Among 9 films with (001) faces, we look for an ionisation energy of 4.681 eV within 0.100 eV. Candidates are run one after another, with WC in SIESTA. All crystal structures had been relaxed with PBE before these calculations. We already have the band gap of every candidate from earlier calculations. The table shows them.

| candidate | crystal structure | film | band gap (eV) |
|---|---|---|---|
| Mg2ZnO3(001) | Immm | 9.1 Å | 1.460 |
| ZnSnO3(001) | C2/m | 7.6 Å | 1.647 |
| Na4SnS4(001) | P-42_1c | 10.5 Å | 2.084 |
| In2WO6(001) | P4_2/mnm | 14.5 Å | 1.103 |
| TiO2(001) | P2_1/c | 5.0 Å | 2.782 |
| CrO2(001) | P4_2/mnm | 4.4 Å | 0.591 |
| YN(001) | rock salt | 9.8 Å | 0.185 |
| K2Au2GeSe4(001) | Fddd | 11.8 Å | 1.498 |
| SrCuO2(001) | Cmcm | 8.0 Å | 0.529 |

For films with (001) faces, those with a larger band gap mostly have a higher ionisation energy. We use this to choose the next candidate. The first candidate is Mg2ZnO3(001). Its ionisation energy comes out as 4.208 eV. This is too low, so we pick a crystal with a larger band gap: ZnSnO3(001), at 1.647 eV. It gives 7.557 eV. Fitting a straight line to the last two results points to about 1.486 eV in band gap. Among those left, K2Au2GeSe4(001) is nearest with 1.498 eV. Its result is 4.743 eV. The result meets the target of 4.681 eV, so this is our crystal.